The task is to find which of 10 crystals with the Heusler structure that contain antimony has an elastic constant C44 of 74.7 GPa, within 3.0 GPa. The elastic constant C44 is calculated one candidate at a time with PET-OMat-S in UPET 0.3.1.

From earlier calculations, the mean nearest-neighbour distance of each candidate is already known:

```json
[
  {"candidate": "Ca2HgSb", "mean nearest-neighbour distance (Å)": 3.32},
  {"candidate": "KNa2Sb", "mean nearest-neighbour distance (Å)": 3.38},
  {"candidate": "CoAg2Sb", "mean nearest-neighbour distance (Å)": 2.88},
  {"candidate": "Ni2CuSb", "mean nearest-neighbour distance (Å)": 2.59},
  {"candidate": "KLi2Sb", "mean nearest-neighbour distance (Å)": 3.12},
  {"candidate": "Li2BSb", "mean nearest-neighbour distance (Å)": 2.69},
  {"candidate": "FeNi2Sb", "mean nearest-neighbour distance (Å)": 2.60},
  {"candidate": "LiPd2Sb", "mean nearest-neighbour distance (Å)": 2.76},
  {"candidate": "MgNi2Sb", "mean nearest-neighbour distance (Å)": 2.67},
  {"candidate": "MnCo2Sb", "mean nearest-neighbour distance (Å)": 2.60}
]
```

The choice is guided by earlier results for crystals with the Heusler structure that contain antimony: in those, a larger mean nearest-neighbour distance mostly came with a lower elastic constant C44.

The search begins with KLi2Sb. Its elastic constant C44 is 8.3 GPa. Since the value falls short, the next candidate is Ni2CuSb, whose mean nearest-neighbour distance of 2.59 Å is smaller. The result is 74.3 GPa. That is close enough to 74.7 GPa, so the search stops with this crystal.